### Searching among crystals that contain oxygen for a chosen effective electron mass

Task: among 11 crystals that contain oxygen, locate one whose effective electron mass lies within 0.060 mₑ of 0.555 mₑ. Each candidate gets its own PBEsol calculation in SIESTA. The structures come from an earlier relaxation with r2SCAN, a different method from the one used here. Below, the table gives each candidate with its band gap from earlier calculations.

```
candidate            band gap (eV)
HfGeO4 (P2_1/c)               2.48
NaP3H2O9 (P-1)                5.58
KTaO3 (Pnma)                  1.72
Sr2Zr3SnO9 (P4/mmm)           2.72
GaIn3O6 (R3)                  1.25
BaZrAl2O6 (P4/mmm)            1.65
WO3 (R-3c)                    0.86
MgZn3O4 (Cm)                  1.33
LaYNb2O8 (P2)                 3.30
LiAlO2 (Pna2_1)               4.98
YNbSiGeO8 (I-4m2)             2.74
```

Within crystals that contain oxygen, earlier results show that a larger band gap mostly means a larger effective electron mass. The search relies on this rule for these crystals only.

First candidate: Sr2Zr3SnO9. Its effective electron mass comes out at 0.883 mₑ.

Above target, so a smaller band gap is next: KTaO3 (1.72 eV) gives 0.953 mₑ.

The value for KTaO3 drifts away from the target. The band gap guides the search only in part, and we proceed. Since the value is too high, we try WO3, which has a smaller band gap (0.86 eV). Result: 0.245 mₑ.

From the last two results, a straight line places the target at a band gap of about 1.24 eV. GaIn3O6, with 1.25 eV, lies closest and yields 0.155 mₑ.

Against expectation, GaIn3O6 takes us further from the target. Clearly the band gap is not the only factor. We carry on. Since the value is too low, we try BaZrAl2O6, which has a larger band gap (1.65 eV). Result: 0.582 mₑ.

This crystal fits 0.555 mₑ, so the search closes after five runs.